At what pressure does CaGeH2O4 (I-42d) reach a volume per atom of 9.9 Å³, to within 0.1 Å³? To find out, we run r2SCAN calculations in VASP at several settings. The settings available for a run are 0, 3, 6 and 9 GPa, and nothing in between.

Our first setting is 0 GPa, which gives 10.2 Å³.

So far the value is too high, and pressure lowers the volume per atom. That points to 3 GPa as the next setting, and it gives 9.9 Å³. Since the value is within the tolerance, the workflow stops at this point.